Which of 15 crystals that contain zirconium has a mean nearest-neighbour distance of 2.3565 Å, within 0.0200 Å? We calculate the mean nearest-neighbour distance for one candidate at a time, using MACE-MPA-0 in MACE. The mean atomic mass of every candidate is known beforehand and is shown below.

| candidate | structure | mean atomic mass (u) |
|---|---|---|
| ZrHfTi2N4 | Cm | 53 |
| ZrSe | rock salt | 85 |
| Zr2NbAl3N6 | P3m1 | 37 |
| ZrTiSn2O6 | P4mm | 47 |
| ZrTi2TaSi4 | Pm | 60 |
| ZrHfO4 | I4_1/a | 56 |
| Zr3SnO8 | Pm-3m | 43 |
| ZrHf3O8 | I-42m | 63 |
| ZrSnH4 | R-3m | 36 |
| ZrHfCo4Si4 | Cmmm | 62 |
| Sr4ZrHfTi2O12 | Pmm2 | 45 |
| Zr3Ta3Al2C4 | P3m1 | 77 |
| SrZrAl2O6 | P4/mmm | 33 |
| Zr3Hf2VN6 | C2 | 64 |
| ZrAlC2 | P4/mmm | 36 |

We can make use of earlier results for crystals that contain zirconium. In those, the mean atomic mass and the mean nearest-neighbour distance mostly rise together, so a higher mean atomic mass points to a larger mean nearest-neighbour distance.

First in line is Zr2NbAl3N6. The calculated mean nearest-neighbour distance is 2.1286 Å. That is too low, so next we pick a crystal with a higher mean atomic mass: ZrHfTi2N4, at 53 u. It gives 2.1609 Å. We are below the target, so the next crystal should have a higher mean atomic mass. Zr3Hf2VN6 fits, with 64 u, and gives 2.2332 Å. Following the straight line through the last two results leads to a mean atomic mass near 83 u. The best match left is ZrSe, at 85 u. Its value is 2.7407 Å. We are above the target, so the next crystal should have a lower mean atomic mass. Zr3Ta3Al2C4 fits, with 77 u, and gives 2.3541 Å. We are now within the tolerance, so this is the crystal the search was meant to find.